**Finding the biaxial strain in the (001) plane at which Si9Ge5 (C2) reaches a target mean nearest-neighbour distance**

The task is to tune the biaxial strain in the (001) plane for Si9Ge5 (C2) until its mean nearest-neighbour distance is 2.3968 Å, give or take 0.0010 Å. Each run is a MACE-MPA-0 calculation in MACE 0.3.16. Only -0.8, 0, +0.8 and +1.6 % can be used as settings.

The search begins at 0 %, where the value is 2.3900 Å. We try +1.6 % next, because the value is too low and stretching a crystal usually moves its atoms apart. The run gives 2.4019 Å. The linear estimate from the last two runs is about +0.91 %. We take +0.8 %, the closest available setting. The result is 2.3964 Å. This meets the target of 2.3968 Å. The search took three runs.

All runs so far are collected in the table below, in order.

| strain (%) | mean nearest-neighbour distance (Å) |
|---|---|
| 0 | 2.3900 |
| 1.6 | 2.4019 |
| 0.8 | 2.3964 |